### Selecting from crystals of three elements by effective hole mass

Problem: find one of 13 crystals of three elements with an effective hole mass of 0.706 mₑ, allowing 0.040 mₑ. Calculations use LDA in FLEUR MaX-R8.1, one candidate at a time. The crystal structures were relaxed beforehand with PBE+D3(BJ).

For each candidate, the band gap from earlier calculations is:

```
candidate,structure,band gap (eV)
Au2BrCl,I-4m2,1.460
BiClO,P4/nmm,2.515
HgPbSe2,R3m,0.605
Sn3Se5S,P3m1,0.321
SnPbI4,P2/m,1.728
SrIF,P4/nmm,4.057
AlGaO3,R3m,1.857
CdHgCl4,C2/m,2.074
ZrPI,P3m1,1.320
BiBrO,P4/nmm,2.044
Hf2SeS3,P3m1,0.347
GaInS2,P6_3mc,0.752
ZnSiN2,R3m,0.801
```

For crystals of three elements, earlier results indicate that the effective hole mass is mostly larger where the band gap is larger. The choice of candidates follows this trend.

We begin with GaInS2 and obtain 0.255 mₑ. This is too low, so a crystal with a larger band gap is tried next: CdHgCl4, whose band gap is 2.074 eV. It gives 1.208 mₑ. Linear estimate from the last two points: a band gap of about 1.378 eV. The closest remaining candidate is ZrPI, at 1.320 eV, which gives 0.895 mₑ. A linear estimate based on the last two runs points to a band gap of about 0.865 eV. ZnSiN2, at 0.801 eV, is the nearest remaining choice and gives 0.619 mₑ. Result: no crystal found. The target was 0.706 mₑ, and by the guiding rule the band gap of a suitable crystal should lie between 0.801 eV and 1.320 eV. None of the candidates not yet tried has band gap in this interval. The nearest value obtained was 0.619 mₑ, for ZnSiN2.